At which biaxial strain in the (100) plane does the density of states near the Fermi level of ZrTi3Si4 (Cmc2_1) come to 0.430 states/eV per atom, within 0.005 states/eV per atom? This was determined from PBE calculations in SIESTA. Geometries were taken from a previous relaxation with r2SCAN. It should be kept in mind that calculations are possible at -3, -1.5, 0, +1.5 and +3 % and at no other settings.

At +1.5 %, a value of 0.418 states/eV per atom is obtained.

As the result is too low and the direction is not yet clear from one point, +3 % was tried as well. This gives 0.445 states/eV per atom.

The closest result is 0.418 states/eV per atom, obtained with +1.5 %, and it is still outside the tolerance. The target of 0.430 states/eV per atom lies between the results for +1.5 % and +3 %, which are neighbouring settings, so no further setting can be tried. Linear interpolation gives about +2.2 % as the point where the target would be reached.